The aim is to find the pressure at which Al2GaBN4 (Pm) has a minimum direct gap of 3.975 eV, within 0.020 eV. The minimum direct gap is calculated with r2SCAN in the unnamed plane-wave code. Runs are possible only at the following settings: 0, 3, 6 and 12 GPa.

Run 1 is made at 0 GPa. Result: 3.887 eV. Because the starting setting lies at the edge of the range and its result is too low, the remaining settings all lie on one side. Of these, 6 GPa is run next and yields 4.075 eV. The last two runs define a straight line that meets the target at about 2.8 GPa. At 3 GPa, the nearest setting available, the result is 3.984 eV. The target is met at 3 GPa, with 3.984 eV, after three runs.